Adjusting biaxial strain in the (001) plane to reach a target in-plane stress in Ge2Sb2Te5 (Cm)

We want the biaxial strain in the (001) plane at which Ge2Sb2Te5 (Cm) has an in-plane stress of 0.7 GPa, with a tolerance of 0.1 GPa. Each run is a SevenNet-l3i5 calculation in SevenNet. Only the following settings can be used in a run: -2, -1, +1 and +2 %.

The first setting tried is +2 %, which gives 1.3 GPa.

The next run uses +1 % and gives 0.7 GPa. This choice follows from two facts: the value so far is too high, and more stretching needs more tensile stress.

The result meets the target of 0.7 GPa within the tolerance. The search stops here.